ZrN (rock salt): finding the pressure that gives a chosen maximum zone-centre phonon frequency without LO shift

The aim here is to find the pressure that gives ZrN (rock salt) a maximum zone-centre phonon frequency without LO shift of 510.5 cm⁻¹, within 2.0 cm⁻¹. I ran the calculations with PBEsol in VASP. Runs can be done at 0, 2.5, 5 and 10 GPa and at no other setting.

The search began at 5 GPa, with a result of 519.2 cm⁻¹. The result lies above the target, but one run says nothing about the direction, so I added a run at 0 GPa. That gave 501.7 cm⁻¹. The last two runs put the target at about 2.5 GPa on a straight line. At 2.5 GPa, the nearest available setting, I got 510.6 cm⁻¹. Since this lies within the tolerance, no further runs were needed. The search took three runs in total.